### Finding the biaxial strain in the (0001) plane that gives Mo6PbS8 (R-3) a chosen strain normal to the plane

Runs with PBEsol in VASP are used to find the biaxial strain in the (0001) plane that brings the strain normal to the plane of Mo6PbS8 (R-3) to -1.3 %, within 0.2 %. The choice is limited to -3, -1.5, +1.5 and +3 %, since runs are possible only there.

Starting at +1.5 %, the value is -0.7 %.

So far the result is too high, and a crystal that is stretched in a plane usually gets thinner across it. The search therefore continues with +3 %, giving -1.3 %.

This is within the tolerance, so the search ends after two runs.